**Fe7Co4Ni3 (P4/mmm): setting the uniaxial stress by strain along [001] under uniaxial stress**

Target: a uniaxial stress of 0.42 GPa for Fe7Co4Ni3 (P4/mmm), within 0.08 GPa. The setting varied is strain along [001] under uniaxial stress, and each run uses PBE in the unnamed plane-wave code. Runs can be performed only at -2, -1, +1 and +2 %.

Starting at +2 % gives 0.71 GPa.

Because more stretching needs more tensile stress, a value that is too high points towards +1 %. That setting yields 0.39 GPa.

That is close enough to 0.42 GPa, and the search finishes here.

Interpolation between the runs puts exactly 0.42 GPa at about +1.09 %.